We seek the share of Al replaced by In for which the calculated lattice parameter a of AlN (wurtzite) equals 3.12 Å within 0.02 Å. All runs use PBE in Quantum ESPRESSO 7.5. Calculations are available only at the following settings: 0, 25, 50, 75 and 100 %.

A first calculation at 50 % gives 3.33 Å. The target is lower than this. A second run, at 25 %, is needed to see in which direction to proceed, and it gives 3.23 Å. The direction was right, but the value is still short of the target. A run further along, at 0 %, gives 3.13 Å. This agrees with the target of 3.12 Å to within the tolerance, which ends the search after three runs.